The aim was to find the biaxial strain in the (001) plane for which the strain normal to the plane of WSiC2 (I-42d) equals 1.28 % to within 0.30 %. To this end, PBEsol calculations were run with the unnamed plane-wave code. Calculations can be performed only at the following settings: -2, -1, +1 and +2 %.

Initially, +1 % was used, and −1.28 % was obtained. So far the result is too low. It is known that a crystal that is stretched in a plane usually gets thinner across it. Accordingly, −1 % is chosen as the next setting, and 1.30 % is obtained. The tolerance is met, and the search is concluded with two runs in total. Interpolation between the runs places the exact target of 1.28 % at about −0.98 %.